The band gap of crystals that contain aluminium and a search for a target value

Which of 15 crystals that contain aluminium has a band gap of 2.880 eV, within 0.100 eV? I calculate the band gap with LDA in Quantum ESPRESSO, one candidate at a time.

The table shows the mean nearest-neighbour distance of the candidates, taken from earlier calculations.

\begin{tabular}{lrr}
\hline
candidate & structure & mean nearest-neighbour distance (Å) \\
\hline
Al2AsN & P-4m2 & 2.06 \\
Al3CoIr2 & P-3m1 & 2.49 \\
Sc3AlInN5 & R3m & 2.18 \\
Al2InAs3 & Imm2 & 2.46 \\
Sc3AlPb & Pm-3m & 2.70 \\
AlIn2As3 & Imm2 & 2.49 \\
La2ScAlO6 & P4/mmm & 2.05 \\
Al8Co3Ir5 & Amm2 & 2.49 \\
AlGaNi12Si2 & I4/mmm & 2.41 \\
ZnAlCdAgS4 & I-4 & 2.31 \\
TiAl2 & I4\_1/amd & 2.69 \\
GaAlP2 & R3m & 2.28 \\
Al2AsP & P-4m2 & 2.38 \\
Al3AsPN & P3m1 & 2.14 \\
Sc2AlGaO6 & Cm & 1.89 \\
\hline
\end{tabular}

Within crystals that contain aluminium, the earlier data show that a larger mean nearest-neighbour distance usually means a smaller band gap. This guides which crystal I look at next. I start with Al3AsPN, whose band gap comes out as 0.000 eV. Since the value is too low, I choose a crystal with a smaller mean nearest-neighbour distance, namely Sc2AlGaO6 at 1.89 Å. Its result is 4.141 eV. A linear estimate based on the last two results points to a mean nearest-neighbour distance of about 1.97 Å. With 2.05 Å, La2ScAlO6 is the closest candidate left. It gives 2.854 eV. This is the crystal I was looking for, so the search ends here.